# Tuning the band gap of GaN (wurtzite) by biaxial strain in the (0001) plane

Calculations with G0W0@PBE in VASP 6.6.1 serve to establish the biaxial strain in the (0001) plane at which GaN (wurtzite) attains a band gap of 2.3 eV, within 0.1 eV. Geometries were taken from a prior relaxation with PBE. The available runs are restricted to the settings 0, +1, +2 and +3 %.

The search starts at 0 %, where the result is 2.8 eV. Because the initial run was made at the extreme setting and its value was too high, the search could continue in one direction only. At +1 % the value is 2.7 eV. The direction of the last step was correct, but the target was not reached. Continuing to +2 % gives 2.5 eV. The last two results, joined by a straight line, reach the target at roughly +3.0 %. At +3 %, the nearest available setting, the result is 2.3 eV. This meets the target within the tolerance, and the search is concluded.